Finding the share of Zn replaced by Cd that gives ZnO (wurtzite) a chosen lattice parameter c

The question here is at which share of Zn replaced by Cd the lattice parameter c of ZnO (wurtzite) reaches 5.517 Å, to within 0.020 Å. We answer it with HSE06 calculations in the unnamed plane-wave code. Runs were not possible at arbitrary settings. We could use 0, 33.3, 66.7, 83.3 and 100 % and no others.

Our first calculation is at 0 %. The result is 5.223 Å. With the starting setting at one extreme and its result too low, the remaining options all lay in one direction. Following that direction, 66.7 % was run next and gave 5.504 Å. The value is within the tolerance, which completes the search after two runs.